The task is to find, among 11 films that contain tellurium, one with an electron affinity of 2.94 eV, to within 0.05 eV. Each candidate is calculated separately with PBEsol in VASP 6.6.1. All structures were first relaxed with PBE. Only then were the listed properties calculated, with a different method.

The following table collects the band gap of the candidates from earlier calculations.

```
candidate,crystal structure,film,band gap (eV)
BaCd2TeC(11-20),P3m1,6.6 Å,0.720
TeO2(010),P2_12_12_1,5.1 Å,3.025
GeSnTeS(010),Cm,4.2 Å,1.038
ZnBe3Te2S2(11-20),R3m,9.6 Å,1.714
Al2TeC(11-20),R3m,9.2 Å,0.448
GeSn2Te2Se(11-20),P3m1,8.7 Å,0.682
Cs2TeCl6(111),Fm-3m,12.5 Å,2.783
In2TeS(100),Pmn2_1,8.5 Å,1.133
Cd5Te2Se2S(11-20),R3m,8.9 Å,1.276
Zn3TeSeS(11-20),P3m1,4.1 Å,2.511
Li6TeO6(10-11),R-3,5.0 Å,2.677
```

For films that contain tellurium, previous results suggest a simple guide: where the band gap is larger, the electron affinity is mostly smaller. The candidates are picked with this in mind.

First calculated is GeSn2Te2Se(11-20), and the result is 4.09 eV.

That is too high, so the next candidate has a larger band gap: Zn3TeSeS(11-20), with 2.511 eV. It gives 3.30 eV.

The value is too high. A larger band gap should help, so TeO2(010) (3.025 eV) is next. Its result is 2.91 eV.

With this result the search is complete, and this is the crystal that was looked for.